Which of the 13 crystals that contain nitrogen has a volume per atom of 12.11 Å³, within 0.20 Å³? We calculate the volume per atom of one candidate after another with PBE+D3 in GPAW.

The following list gives the known mean atomic mass for all candidates.

```
candidate,structure,mean atomic mass (u)
ZnGeAsN,P3m1,56.7
CdSiN2,R3m,42.1
BN,zinc blende,12.4
AlGaIn2N4,P-42m,47.8
AlBPN,R3m,20.7
Ga4As3N,P-43m,64.7
MgGeN2,R3m,31.2
ZnSiN2,R3m,30.4
InBPN,R3m,42.7
ZnSnN2,R3m,53.0
CeN,rock salt,77.1
AlIn3N4,P-43m,53.4
ZnSiN2,P3m1,30.4
```

Within crystals that contain nitrogen, those with a higher mean atomic mass have in earlier results mostly shown a larger volume per atom, so the mean atomic mass serves as a guide when choosing among the candidates. The first candidate is ZnSiN2 (R3m), whose volume per atom comes out at 10.62 Å³. The result is too low, so we pick CdSiN2, which has a higher mean atomic mass of 42.1 u. Its calculation gives 12.26 Å³. This crystal satisfies the target of 12.11 Å³, which ends the search.